V2O5 (Pmmn): the biaxial strain in the (001) plane required for a prescribed mean nearest-neighbour distance

For V2O5 (Pmmn), we searched for the biaxial strain in the (001) plane yielding a mean nearest-neighbour distance of 1.709 Å within 0.001 Å, with each run calculated at the MACE-MPA-0+D3(BJ) level in MACE 0.3.16. Runs can be carried out only at -3.6, -2.4, -1.2 and 0 %, with no intermediate settings.

The search starts at 0 % with a result of 1.724 Å. It is known that stretching a crystal usually moves its atoms apart. As the value reached so far is too high, the search moves to the side this points to, where −2.4 % gives 1.713 Å. From a straight line through the last two points, the target should lie at roughly −3.3 %. The run at −3.6 %, the nearest setting available, yields 1.709 Å. This value is within the tolerance, so the search ends after three runs.